Among 12 films that contain selenium, one is sought whose ionisation energy equals 5.007 eV within 0.070 eV. Each candidate is calculated in turn with HSE06 in VASP. All structures had first been relaxed using PBE, and these calculations start from the relaxed geometries.

For each candidate, the band gap has already been calculated. These values are given in the table that follows.

```
candidate          crystal structure                    film  band gap (eV)
Hg2TeSe(11-20)                  P3m1                   6.9 Å          1.633
SnPb2Te2Se(10-10)              P-3m1                   7.8 Å          1.114
Pb4SeS3(10-10)                  R-3m                   6.2 Å          0.821
ZnCdHgSe3(11-20)                P3m1                   8.6 Å          1.922
Zn2SeS(11-20)                   P3m1                   3.9 Å          3.967
Mg4TeSe3(11-20)                  R3m                   4.3 Å          3.735
Pb2SeS(11-20)                   R-3m                   8.6 Å          1.885
NaCr2HgSe4(11-20)                  –  8 Å, Hg at the surface          0.761
ZnSe(10-10)                 wurtzite                  10.5 Å          2.698
Li3PSe4(100)                   I-42m                  11.9 Å          2.319
Mg5Se2S3(11-20)                  R3m                   8.2 Å          3.975
PbSe(110)                  rock salt                  11.0 Å          0.539
```

Earlier results for films that contain selenium indicate that the band gap and the ionisation energy mostly rise together. Candidates with a larger band gap are therefore expected to have a higher ionisation energy.

The first candidate is Li3PSe4(100), whose ionisation energy comes out as 5.945 eV. Because the last result is too high, the search moves to a crystal with a smaller band gap, namely Pb4SeS3(10-10) (0.821 eV). The result is 4.997 eV. This crystal meets the target of 5.007 eV within the tolerance, and the search ends after two runs.